We want the biaxial strain in the (001) plane at which HfSiS (P4/nmm) has a mean nearest-neighbour distance of 2.583 Å, within 0.003 Å. To find it, runs are made with MACE-MPA-0 in MACE 0.3.16. Calculations can be run only at the following settings: -1, 0, +1 and +2 %.

Starting at 0 %, we obtain 2.602 Å. So far the result is too high. Given that stretching a crystal usually moves its atoms apart, the setting on the side indicated is -1 %, and it yields 2.582 Å. This is within the tolerance of the target, and the search is complete.